# The minimum direct gap of MgZn2CdS4 (I-42m) as the biaxial strain in the (001) plane is varied

We sought the biaxial strain in the (001) plane at which the minimum direct gap of MgZn2CdS4 (I-42m) reaches 1.997 eV, within 0.002 eV. The minimum direct gap was calculated with PBEsol in VASP. Only 0, +0.75, +1.5 and +2.25 % are available as settings for the runs.

The first run, at 0 %, gives 2.003 eV. An extreme setting was tried first. It gave a value that was too high, which left settings on one side only. The second run, with +0.75 %, gave 1.998 eV. The search ends at +0.75 %, which gives 1.998 eV. This took two runs.